Problem: for P (single layer), which biaxial strain in its plane brings the minimum direct gap to 0.76 eV within 0.02 eV? Each trial is a PBE calculation in FLEUR. The search is restricted to -1.6, -0.8, 0, +0.8 and +1.6 %, since no other settings can be run.

At 0 %, the first run gives 0.91 eV. This is too high, and one run cannot show which way to go, so a second run is made at −1.6 %. It gives 0.75 eV. This is within the tolerance, and the search stops here, after two runs.